My goal was to find, among 14 crystals that contain aluminium, one whose minimum direct gap comes to 1.608 eV within 0.090 eV. I ran LDA calculations in GPAW for one candidate at a time. The structures themselves come from an earlier relaxation with rev-vdW-DF2.

I already had the mean atomic mass for all of them:

| candidate | mean atomic mass (u) |
|---|---|
| Al2B2PN3 (Pmm2) | 18.57 |
| AlB5N6 (Amm2) | 13.76 |
| AlGe2BiS5 (P3m1) | 60.17 |
| AlB3N4 (C2/m) | 14.43 |
| AlB3As4 (Pmm2) | 44.89 |
| AlBN2 (Pmm2) | 16.45 |
| Al3Ga5N8 (Pmm2) | 33.85 |
| LiAlO2 (P4mm) | 16.48 |
| AlB5P3N3 (P-6m2) | 18.00 |
| Al3B5N8 (C2) | 15.44 |
| AlBN2 (P-62m) | 16.45 |
| AlB3P2N2 (Cm) | 18.67 |
| AlGaBN3 (Cmcm) | 24.92 |
| AlBN2 (Pmma) | 16.45 |

Among crystals that contain aluminium, a higher mean atomic mass has mostly gone with a smaller minimum direct gap in earlier results. I let that steer which candidate to try.

1. I began with AlGe2BiS5 and found a minimum direct gap of 0.698 eV.
2. As the last result was too low, the search moved to a lower mean atomic mass and took AlB3As4 (44.89 u), giving 0.952 eV.
3. That was too low. I tried Al3Ga5N8 next, with a mean atomic mass of 33.85 u, which is lower, and found 1.599 eV.

So this is the crystal I was looking for, and I stopped after three runs.